Which of 9 crystals of space group Cmmm has a density of 12.90 g/cm³, within 0.50 g/cm³? We calculate the density with EAM in LAMMPS, one candidate at a time. For every candidate, the mean atomic mass is known in advance. Here are the values:

| candidate | mean atomic mass (u) |
|---|---|
| TiAl2 | 33.9 |
| FePd3 | 93.8 |
| TiFe3Co2 | 55.5 |
| TaMo3 | 117.2 |
| Ta5Mo | 166.8 |
| FeW | 119.8 |
| FePt3 | 160.3 |
| Al14NiPt | 39.5 |
| FeNi3 | 58.0 |

For crystals of space group Cmmm, a higher mean atomic mass mostly goes with a higher density, according to earlier results. This helps us decide which candidate to try.

Our first run is for FeNi3, which gives 8.71 g/cm³.

The result is below the target. We therefore pick a crystal with a higher mean atomic mass, FePd3 (93.8 u), and get 11.12 g/cm³.

A straight line through the last two results puts the target at a mean atomic mass of about 120.2 u. Of the remaining candidates, FeW (119.8 u) comes nearest, and it gives 14.39 g/cm³.

A linear estimate gives a mean atomic mass of about 108.0 u for the target. The nearest remaining candidate is TaMo3 (117.2 u), which gives 12.08 g/cm³.

This is where the search stops without a match. Going by the results so far and the rule we used to pick candidates, the crystal we want should have a mean atomic mass between 117.2 u and 119.8 u. None of the untried candidates falls in that window. The closest we got was TaMo3, with 12.08 g/cm³.